### Ga3Sb2As (P3m1): biaxial strain in the (0001) plane needed for a chosen mean nearest-neighbour distance

The question is at which biaxial strain in the (0001) plane the mean nearest-neighbour distance of Ga3Sb2As (P3m1) comes to 2.5644 Å, within 0.0020 Å. It is settled by r2SCAN calculations run in VASP. We can run at 0, +1, +2 and +3 %, nothing in between.

Starting at 0 %: 2.5533 Å.

Current result too low, and stretching a crystal usually moves its atoms apart, so the search moves to +2 %. Result: 2.5771 Å.

A linear estimate from the last two runs points to about +0.9 %. The closest available setting, +1 %, gives 2.5652 Å.

The search ends with this run, as the result lies within the tolerance.